The search concerns BaSrZr2O6 (Fm-3m) and asks which pressure brings its band gap to 3.31 eV, within 0.01 eV. The answer is obtained from PBEsol calculations in VASP. Calculations are available only at 0, 4, 8 and 16 GPa.

Initially, a run is made at 16 GPa. It returns 3.38 eV.

A value that is too high at the very edge of the range leaves only one direction open. Accordingly, 4 GPa is tried next, with a result of 3.27 eV.

On a linear estimate from the last two points, the target would be met at about 8.4 GPa. A run at 8 GPa, the nearest setting available, gives 3.31 eV.

This lies within the tolerance, and no further runs are required.